The aim is to find the biaxial strain in the (010) plane at which Ti2NbGe6 (C222) has a mean nearest-neighbour distance of 2.6577 Å, to within 0.0040 Å. The runs use TPSS in VASP. The available settings are -3, -2, -1 and 0 %, and no others.

At 0 %, the result is 2.6656 Å. So far the result is too high. We know that stretching a crystal usually moves its atoms apart. That points to −2 %, which gives 2.6271 Å.

The target is crossed somewhere between −2 % and 0 %, so we try −1 %. The result is 2.6464 Å. No available setting hits 2.6577 Å. It lies between the results of the neighbouring settings −1 % and 0 %, and both miss the tolerance. Closest is 0 % at 2.6656 Å. By linear interpolation, the target would be reached at about −0.4 %.